Using UPET 0.3.1 and PET-OMAD-S, we look for the share of Al replaced by In at which the calculated longitudinal speed of sound of ScAl3 (Cu3Au type) equals 3.73 km/s, allowing a deviation of 0.20 km/s. You are limited to the settings 0, 33.3, 66.7, 83.3 and 100 %, and no runs can be made at values in between.

The first calculation, at 83.3 %, yields 4.07 km/s. The value lies above the target. Since one run does not show the direction, we try 66.7 % next, which gives 4.34 km/s.

The direction was wrong, so we move to the other side, to 100 %. The result is 3.66 km/s. That is close enough to the target of 3.73 km/s, and the search stops after three runs. An interpolation between the runs places the exact value of 3.73 km/s at about 97.1 %.